We seek the biaxial strain in the (100) plane at which Si3GeO8 (C2/m) has a minimum direct gap of 4.001 eV. A deviation of 0.020 eV is accepted. The minimum direct gap is calculated with PBEsol, using GPAW. Calculations are available only at the following settings: -1, -0.5, 0, +0.5 and +1 %.

The search starts at +0.5 %, which gives 3.755 eV. The value is too low, but one run gives no direction. A further run at 0 % is needed. It yields 3.849 eV. A linear estimate from the last two results points to about -0.81 %. We take the closest setting, -1 %, and obtain 4.051 eV. The target lies between the results at -1 % and 0 %. The next run is therefore at -0.5 %, between the two. It gives 3.947 eV. No available setting meets the target. The results for -1 % and -0.5 % enclose 4.001 eV, yet both fall outside the tolerance. Of these, -1 % comes nearest, with 4.051 eV. Linear interpolation places the target at about -0.76 %.